Rb2SeI3Cl3 (R3m): the pressure is sought at which the minimum direct gap equals 0.772 eV within 0.030 eV. Runs use PBEsol in GPAW. The available settings are limited to 0, 2, 4 and 6 GPa.

Run 1 at 0 GPa yields 1.442 eV. Run one sat at the edge of the available settings and came out too high. With one side left to search, 2 GPa is next. Result: 1.153 eV. A straight line through the last two runs reaches the target at about 4.6 GPa. The nearest available setting, 4 GPa, gives 0.951 eV. The last two runs, joined by a straight line, put the target near 5.8 GPa. The run at 6 GPa, the closest setting available, gives 0.784 eV. This is within tolerance. The search ends.